## The share of Zr replaced by Ta required for a target Debye temperature of ZrC (rock salt)

Which share of Zr replaced by Ta gives ZrC (rock salt) a Debye temperature of 677 K, within 4 K? Runs with PBEsol in VASP settle the question. Calculations are available only at the following settings: 0, 25, 50 and 75 %.

The search begins at 50 %, with a result of 645 K.

A second run is needed to find the direction, since the value is too low. At 25 % it gives 675 K. With this value inside the tolerance, the search is complete after two runs.